We want the refractive index at 193 nm of Ge3PbTe4 (R3m) at 1.068, within 0.010, and need the pressure that gets us there. Method: r2SCAN (shifted to the QSGW gap), program: VASP 6.6.1. The available settings are limited to 0, 1, 2 and 3 GPa, and the answer must be sought among these.

At 0 GPa the first run comes out at 0.846. First run was at the edge of the available settings, and the value fell short. That leaves only settings on one side to try. Running 2 GPa next: 0.974. Going by a linear estimate, about 3.5 GPa. The nearest setting is 3 GPa, giving 1.071. Close enough to 1.068, so we're done.